The question addressed here is which biaxial strain in the (100) plane brings the in-plane stress of HfWO5 (Pmm2) to -3.13 GPa, to within 0.60 GPa, and it is answered by a series of PET-MAD-S 1.6 calculations with UPET. Only the settings -2, -1, +1 and +2 % are admissible in the runs, which means that the search proceeds over these values alone.

Starting at -2 %, we obtain -6.80 GPa. As the current result is too low and more stretching needs more tensile stress, the search continues on the side this indicates, with +1 %. That run gives 2.98 GPa. Fitting a straight line to the last two results suggests a setting of about -0.9 %. The run at -1 %, which is closest to this estimate, gives -3.22 GPa. That is close enough to the target, so the search stops at this point, having taken three runs.